Pressure as a handle on the mean nearest-neighbour distance of Mg (hcp)

The task is to find the pressure that brings the mean nearest-neighbour distance of Mg (hcp) to 3.13 Å, within 0.01 Å, using PBE in SIESTA 5.4.2. Our options for the calculation are 0, 1.5, 3 and 6 GPa. Any answer has to be one of these.

At 6 GPa, the first calculation comes out at 3.04 Å. So far the result is too low. We know that pressure usually brings the atoms closer together. That points us to 3 GPa, which comes out at 3.10 Å.

From a linear estimate based on the last two runs, the target should be near 1.5 GPa, so the next run is at 1.5 GPa, the nearest available, giving 3.13 Å. Close enough to 3.13 Å, and the search ends after three runs.